The aim of this part of the work was to locate the thickness of a film with (100) faces for which the work function of ZrSiTe (P4/nmm) equals 4.43 eV within a tolerance of 0.01 eV. The calculations were carried out with PBEsol in GPAW 26.7.0. Since runs are possible only at 3.7, 5.5, 7.4 and 9.2 Å, the answer is restricted to these values.

The search started from 7.4 Å, which gives a value of 4.50 eV. The result lies above the target. Because one run alone does not indicate the direction of change, we carried out a second calculation at 3.7 Å, which yields 4.61 eV. The previous step took the value further from the target, and the next calculation was therefore made at 9.2 Å, on the other side. It yields 4.43 eV. This is close enough to the target of 4.43 eV to fall within the tolerance, which ended the search.